The aim is to find the biaxial strain in the (100) plane at which Rb2Au2I5Cl (Cm) has a band gap of 0.71 eV, to within 0.02 eV. I use HSE06@PBE in GPAW 26.7.0. The crystal structures were relaxed beforehand with r2SCAN. Available settings: -3, -2, -1 and 0 %. Calculations at other settings are not possible.

At 0 %, the result is 1.05 eV.

My first run used the setting at one end of the range, and its result came out too high. That leaves only settings on one side, so I ran −1 % next, which gives 0.93 eV.

A linear estimate from the two latest runs gives about −2.8 %. The closest setting I can use is −3 %. It gives 0.71 eV.

It matches the target of 0.71 eV within the tolerance. Search complete.